A target mean nearest-neighbour distance among crystals that contain germanium

The question is which of 12 crystals that contain germanium has a mean nearest-neighbour distance of 2.476 Å to within 0.030 Å. The mean nearest-neighbour distance is obtained candidate by candidate from PBE calculations in CP2K. The table below gives the mean atomic mass of each candidate, which is already known.

\begin{tabular}{lr}
\hline
candidate & mean atomic mass (u) \\
\hline
GeSnTeS (R3m) & 88 \\
ZrPd2PtGe2 (P2/m) & 107 \\
Ti2Ta2Si3Ge (Pmmm) & 77 \\
HfGe2Sn (R3m) & 111 \\
Sc3Ge2SbTe4Se4 (C222) & 88 \\
ZrHfGeSnO6 (R3m) & 56 \\
InGeSbS4 (I-4m2) & 62 \\
Si6GeC (Pm) & 32 \\
GeSnS4 (Cmmm) & 53 \\
Cr3Mo3Ge2 (R32) & 74 \\
Ni4Si3Ge (R3) & 49 \\
Ta5Ge3 (I4/mcm) & 140 \\
\hline
\end{tabular}

For crystals that contain germanium, earlier results indicate that the mean atomic mass and the mean nearest-neighbour distance mostly rise together, with a higher mean atomic mass going with a larger mean nearest-neighbour distance. We let this guide the search. ZrHfGeSnO6 is calculated first, and its mean nearest-neighbour distance is 2.057 Å. Since the result is below the target, we turn to a crystal with a higher mean atomic mass, namely HfGe2Sn (111 u). It gives 2.671 Å. That is too high, so the next candidate should have a lower mean atomic mass: GeSnTeS, with 88 u, which gives 2.818 Å. With GeSnTeS, the value moved away from the target instead of towards it, which shows that the mean atomic mass is not the only factor. We continue the search. Since the result is above the target, we turn to a crystal with a lower mean atomic mass, namely Cr3Mo3Ge2 (74 u). It gives 2.458 Å. This crystal satisfies the target of 2.476 Å, which ends the search.